The task is to find the number of layers at which the band gap of MoS2 (P6_3/mmc) reaches 1.789 eV, within 0.050 eV. We answer this with LDA calculations in Quantum ESPRESSO. Before these calculations, the structures had been relaxed with PBE+D3(BJ). Runs are limited to 1, 2, 3 and 4 layers, and no other setting can be chosen.

A first run at 2 layers yields 1.147 eV.

This is below the target, and one run does not show which way to go, so a second run is made at 1 layer. It gives 1.785 eV. The result is within the tolerance, which ends the search.